This example searches among 10 films that contain sulfur. The goal is an ionisation energy of 5.979 eV, within 0.050 eV. Each run calculates one candidate with PBEsol in GPAW. Each candidate's band gap is known from earlier calculations and is shown in the table.

```
candidate             crystal structure                   film  band gap (eV)
HgS(10-10)                       P3_221                 11.9 Å          1.528
GaInS2(100)                      Pmn2_1                  7.5 Å          1.334
SnPbSeS(11-20)                     P3m1                  4.1 Å          1.346
Cd3Hg3TeSe2S3(10-10)               P31m                  6.4 Å          1.506
ZnCd2S3(100)                         C2                 12.0 Å          1.680
B2CS(11-20)                         R3m                  5.8 Å          0.494
CdS(110)                    zinc blende                  4.2 Å          2.247
Hf3S2O4(001)                          –  8 Å, S at the surface          1.618
Bi3SbTe3S3(010)                      Cm                  6.3 Å          0.815
MgZnSeS(11-20)                     P3m1                  6.0 Å          2.712
```

What do earlier results tell us? For films that contain sulfur, the ionisation energy is mostly higher when the band gap is larger. We pick candidates with this in mind.

1. For Bi3SbTe3S3(010), the first candidate, we get 5.042 eV.
2. This is too low. So we pick a crystal with a larger band gap: ZnCd2S3(100), with 1.680 eV. It gives 6.022 eV.

So this is the crystal we wanted. The search took two runs.